This search looks among 10 crystals of three elements for one with a density of 4.50 g/cm³, within 0.06 g/cm³. Candidates are calculated one by one with rigid-ion Morse in LAMMPS. The table below gives the mean atomic mass of each candidate, which is already known.

| candidate | mean atomic mass (u) |
|---|---|
| MgZnO2 (R3m) | 30 |
| ZrGeO4 (I4_1/amd) | 38 |
| Mg3Zn4O7 (Cm) | 32 |
| Li4SnO4 (Cmcm) | 23 |
| GeSn3O8 (Cmmm) | 46 |
| BaMgO2 (P4/mmm) | 48 |
| CaMnO2 (C2/m) | 32 |
| Sc4Ti3O12 (R-3) | 27 |
| ZrSi3O8 (P2/m) | 25 |
| Zr3SnO8 (Immm) | 43 |

Among crystals of three elements, a higher mean atomic mass mostly goes with a higher density. This follows from earlier results and guides the search.

For Sc4Ti3O12, the first candidate, the calculated density is 4.11 g/cm³. This is too low, so the next candidate has a higher mean atomic mass: MgZnO2, with 30 u. It gives 4.25 g/cm³. Since the value is too low, we move to a higher mean atomic mass. The candidate is Mg3Zn4O7 (32 u), which gives 4.47 g/cm³. This is the crystal we were looking for. No more candidates are needed.